We want the mean nearest-neighbour distance of CaCN2 (R-3m) at 1.5286 Å, within 0.0010 Å. Calculations with MACE-MPA-0 in MACE tell us which share of Ca replaced by Cd achieves this. We restrict the search to 0, 33.3, 66.7 and 100 %, since these are the only settings at which a run is possible.

The first run, at 66.7 %, gives 1.5343 Å. Too high. With only one run we lack a direction, so we calculate at 100 % and find 1.5291 Å. With this value inside the tolerance, the search is complete after two runs.